### Adjustment of biaxial strain in the (100) plane to reach a set density for AgAu3Pd4 (C2/m)

For AgAu3Pd4 (C2/m), the biaxial strain in the (100) plane giving a density of 13.85 g/cm³, to within 0.02 g/cm³, was sought through a series of calculations with PBE in VASP. The available settings were limited to -1.5, 0, +1.5 and +3 %, and no runs were made at other values.

A first calculation at 0 % yielded 14.11 g/cm³. +1.5 % was tried next and gave 13.96 g/cm³. It had been chosen because the value was too high and because stretching a crystal usually lowers its density.

A straight line through the last two runs reached the target at about +2.6 %. The nearest available setting, +3 %, gave 13.84 g/cm³. With this value inside the tolerance, the search was complete after three runs.